Let's search 12 crystals that contain aluminium for one whose volume per atom comes to 13.51 Å³, within 0.70 Å³, calculating one candidate at a time with MACE-MPA-0 in MACE 0.3.16.

Here is the mean atomic mass of each candidate, which is already known:

```
candidate,mean atomic mass (u)
Al2CuRu (P4/mmm),54.6
GaAl3N4 (P-4m2),25.8
Cr2AlB (P6_3/mmc),35.4
MgAl3 (Cmmm),26.3
Al2GaInSb4 (Pm),90.7
AlGa3InBP6 (P1),45.6
Hf2Al3Pd (R-3m),90.7
AlGa2In2Sb3As2 (Cm),91.1
AlGaSe2 (I4/mcm),63.7
AlIn5Ni3 (P3m1),86.4
ScAl3In2N6 (P31m),36.6
Ti2NbAl3 (P-3m1),44.9
```

Earlier results for crystals that contain aluminium show that those with a higher mean atomic mass mostly have a larger volume per atom, so we use that to choose. We start with Al2GaInSb4, whose volume per atom comes out as 31.35 Å³. The value is too high. A crystal with a lower mean atomic mass is taken next, GaAl3N4 (25.8 u), and gives 10.92 Å³. Taking a straight line through the last two results, the target lands at a mean atomic mass near 34.0 u, so we try Cr2AlB, at 35.4 u, and get 11.52 Å³. A straight line through the last two results puts the target at a mean atomic mass of about 67.2 u. Of the candidates left, AlGaSe2 is nearest, at 63.7 u, and gives 24.10 Å³. From a straight line through the last two results, we'd want a mean atomic mass around 39.9 u. That points to ScAl3In2N6 (36.6 u), with a result of 12.92 Å³. So the search is over, since this crystal is the one being looked for.